A wanted ionisation energy and where to find it among films that contain germanium

We now ask which of 10 films that contain germanium has an ionisation energy of 5.06 eV, within 0.10 eV, calculating the ionisation energy for one candidate at a time with PBEsol in Quantum ESPRESSO 7.5.

The table below gives the band gap of every candidate, taken from earlier calculations.

| candidate | crystal structure | film | band gap (eV) |
|---|---|---|---|
| GeSnPbC(11-20) | P3m1 | 4.0 Å | 0.4 |
| SiGeN2O(010) | Cc | 5.6 Å | 2.1 |
| Si5Ge4C(100) | Imm2 | 3.7 Å | 0.7 |
| Si4GeSn(010) | Cm | 4.0 Å, H-capped | 1.9 |
| Si4GeC(010) | Imm2 | 3.6 Å | 0.2 |
| Sc2HfGeO7(010) | Cm | 13.2 Å | 3.9 |
| GeSn(110) | zinc blende | 6.5 Å, H-capped | 0.9 |
| ZrGeO4(101) | I4_1/a | 4.4 Å | 3.3 |
| SiGe3(11-20) | P3m1 | 11.8 Å, H-capped | 0.8 |
| PtGeO3(010) | Cc | 5.9 Å | 0.4 |

Our choice is guided by earlier results for films that contain germanium, in which a larger band gap mostly went along with a higher ionisation energy.

We start with SiGeN2O(010), whose ionisation energy comes out as 6.40 eV.

Since the result is too high, GeSnPbC(11-20) comes next. Its band gap of 0.4 eV is smaller. The calculation gives 4.49 eV.

By a linear estimate from the last two results, the target should lie at a band gap of about 0.9 eV. The candidate left that comes nearest is GeSn(110), with 0.9 eV, and its result is 4.59 eV.

To raise the result, a candidate with a larger band gap is selected: Si4GeSn(010) (1.9 eV), giving 5.00 eV.

The result lies close enough to the target of 5.06 eV, and this crystal is therefore the one sought.